The aim is to find the biaxial strain in the (001) plane at which the density of Ga2AsP (P-4m2) reaches 4.67 g/cm³, within 0.01 g/cm³. This is determined with rSCAN calculations in GPAW. Runs are available at 0, +1, +2 and +3 % and at no intermediate or further settings.

At +3 %, the first calculation gives 4.55 g/cm³. The result so far is too low. Since stretching a crystal usually lowers its density, the next run used +1 %, which gave 4.65 g/cm³. Since the value moved toward the target but did not reach it, the next run is at 0 %, further in the same direction. It gives 4.70 g/cm³. Neither 0 % nor +1 % gives a result within the tolerance, although 4.67 g/cm³ lies between the two, and no setting lies between them. Of the two, +1 % is closer, with 4.65 g/cm³. A linear estimate puts the target at about +0.6 %.

For reference, the runs described above are collected in the table below in the order in which they were made.

| strain (%) | density (g/cm³) |
|---|---|
| 3 | 4.55 |
| 1 | 4.65 |
| 0 | 4.70 |